Out of 17 crystals of space group Cm, which one comes to a band gap of 0.57 eV, within 0.07 eV? We check the candidates one after another with PBE in GPAW.

Previous calculations provide a starting point: the formation energy of each candidate, shown here.

| candidate | formation energy (eV/atom) |
|---|---|
| Y3Sc2InN6 | -1.390 |
| In3SbAs2 | -0.192 |
| Si4Ge2Sn3C5 | 0.398 |
| Mg3Sn2PbSe3S3 | -0.843 |
| Ge7SnC4 | 0.625 |
| Ba3Ti2SnO9 | -2.764 |
| Mg3SnPb2Se3S3 | -0.868 |
| ZnCd2Te3 | -0.450 |
| Al2In4Sb3N3 | -0.011 |
| AlGaIn2SbAs3 | -0.265 |
| AlIn5As2N4 | 0.000 |
| Li2TiCu2S4 | -0.977 |
| In4As3P | -0.241 |
| Rb2K2Se3S3 | -0.793 |
| K4P3I3 | -0.815 |
| Al2Ga2InSbAs4 | -0.319 |
| Al4SbP3 | -0.471 |

Previous results give us a rule of thumb for crystals of space group Cm. When their formation energy is higher, their band gap is mostly smaller, and this guides the choice.

The search begins with In3SbAs2, giving 0.00 eV.

That falls short of the target, which points to a lower formation energy. The choice is Rb2K2Se3S3, with a formation energy of -0.793 eV/atom, and it comes out at 0.84 eV.

The last two results, joined by a straight line, reach the target at a formation energy of about -0.600 eV/atom. Among the remaining crystals, Al4SbP3 is nearest with -0.471 eV/atom, giving 0.76 eV.

The result is above the target, so we turn to a crystal with a higher formation energy, namely AlGaIn2SbAs3 (-0.265 eV/atom), which gives 0.00 eV.

A linear estimate from the last two results points to a formation energy near -0.419 eV/atom. Of those still untested, ZnCd2Te3 is closest at -0.450 eV/atom, and it comes out at 0.60 eV.

With this result, the search is over: this is the crystal we wanted, found after five runs.